Calculations with r2SCAN in VASP were used to find, among 11 crystals of space group P3m1, one whose minimum optical phonon frequency is 155 cm⁻¹, within 5 cm⁻¹. One candidate was calculated at a time. The candidates are listed below together with their mean atomic mass, known from before.

```
candidate   mean atomic mass (u)
Al2InBP4                      38
SiGe2                         58
InAlSb2                       96
Cd3HgSe4                     107
InBN2                         38
CaGaGeH                       46
MgCd3TeSe3                    91
CaGaSnH                       57
CaGaSiH                       35
GeC                           42
TiTaC                         80
```

Among crystals of space group P3m1, earlier results indicate that the minimum optical phonon frequency is mostly lower where the mean atomic mass is higher. This served as a guide in the search. First, CaGaGeH was calculated, with a result of 144 cm⁻¹. Too low a result was obtained, and the next candidate, GeC, was picked for its lower mean atomic mass of 42 u. Its result is 105 cm⁻¹. The rule of thumb did not hold for GeC: its result lies further from the target. So more than the mean atomic mass counts, and further candidates were calculated. To bring the result up, CaGaSiH was taken next, as its mean atomic mass of 35 u is lower. It gave 154 cm⁻¹. The target of 155 cm⁻¹ is met within the tolerance, so this crystal is the one that was sought.